The mean nearest-neighbour distance of crystals that contain tungsten: a screening for a specified value

From a set of 8 crystals that contain tungsten, a crystal with a mean nearest-neighbour distance of 2.15 Å, within 0.03 Å, is to be found. For this, SevenNet-l3i5 calculations in SevenNet 0.13.0 are carried out on one candidate after another.

The mean atomic mass is already known for each candidate and is listed in the following table.

| candidate | structure | mean atomic mass (u) |
|---|---|---|
| W2MoO9 | Cmmm | 51 |
| WMo2 | C2/m | 125 |
| WSO6 | P4mm | 39 |
| Hf3Ti2W3C4 | P3m1 | 103 |
| NbW | Cmme | 138 |
| TaWMo2 | F-43m | 139 |
| TaFe2W | Heusler | 119 |
| HfWCN | P3m1 | 97 |

Earlier results show a trend for crystals that contain tungsten: those with a higher mean atomic mass mostly have a larger mean nearest-neighbour distance. Candidates are chosen with this in mind.

The first crystal taken up is NbW, and its mean nearest-neighbour distance is found to be 2.76 Å. As the value is too high, a candidate with a lower mean atomic mass is selected, namely HfWCN, with 97 u. Its result is 2.20 Å. The result lies above the target. Moving to a lower mean atomic mass, the next candidate is W2MoO9 (51 u), which gives 1.93 Å. The search was closed after three runs. The range in which the sought mean atomic mass should lie, 51 u to 97 u, was inferred from the accumulated results and the guiding rule. No untried candidate falls within it. The closest result was 2.20 Å, obtained for HfWCN.